Among 12 crystals of three elements, one is to be found whose band gap equals 0.7 eV within a tolerance of 0.1 eV. The candidates are calculated one after another, with TPSSh in VASP. The calculations were performed on structures previously relaxed with HSE06. The following table gives the known mean atomic mass of every candidate.

| candidate | mean atomic mass (u) |
|---|---|
| SiC2N4 (Pn-3m) | 15.45 |
| GaAgO2 (P6_3/mmc) | 52.40 |
| ZrZnO3 (I4/mcm) | 40.92 |
| KLi7O4 (P-43m) | 12.64 |
| AlAgO2 (P6_3/mmc) | 41.71 |
| AuIrS2 (R-3m) | 113.33 |
| SrZrO3 (I4/mcm) | 45.37 |
| AuIrSe2 (R-3m) | 136.78 |
| Si2SnO6 (C222) | 30.10 |
| K3SbO4 (P-43n) | 37.88 |
| K5Li3O4 (P-43m) | 23.36 |
| AuIrTe2 (R-3m) | 161.10 |

The selection is guided by earlier results for crystals of three elements, in which a higher mean atomic mass mostly accompanies a smaller band gap.

K3SbO4 is calculated first. The result is 4.0 eV. A value above the target calls for a crystal with a higher mean atomic mass. The choice falls on AuIrSe2 (136.78 u), which yields 1.4 eV. Since the result exceeds the target, the next candidate should have a higher mean atomic mass. AuIrTe2 is chosen (161.10 u), and 0.7 eV is obtained. The search is concluded here, as this crystal gives the required value.